The aim was to find the pressure for which Cu2NF (P-4m2) has a mean nearest-neighbour distance of 1.891 Å, to a tolerance of 0.002 Å. Calculations were carried out with r2SCAN in VASP. Runs are available at 0, 5, 10 and 15 GPa and at no other settings.

At 0 GPa, the initial run gave a value of 1.938 Å. It is known that pressure usually brings the atoms closer together. With the current value too high, the search moved to 10 GPa, where the result was 1.904 Å. The last two results, joined by a straight line, point to about 13.8 GPa. A calculation at the nearest available setting, 15 GPa, gave 1.892 Å. With this value inside the tolerance, the search was concluded.